This entry records a search for the strain along [001] under uniaxial stress at which PtIrRuMo3 (Amm2) has a transverse strain of 0.652 %, to within 0.090 %. All runs use r2SCAN in VASP. The accessible settings are limited to -2.4, -1.2, +1.2 and +2.4 %, and the answer is therefore confined to these values.

The series began at +1.2 %, with a result of -0.352 %. Given that a crystal that is stretched in one direction usually shrinks across it, a value that is too low indicates on which side the next setting should lie. Accordingly, -1.2 % was chosen and gave 0.367 %. The last two results, joined by a straight line, indicate roughly -2.2 %. At -2.4 %, the closest setting, the result was 0.815 %. No available setting gives a result within the tolerance. The two settings on either side of the target of 0.652 % are -2.4 % and -1.2 %, and the closer of them is -2.4 %, which gave 0.815 %. Linear interpolation between their results indicates a setting of about -2.0 %.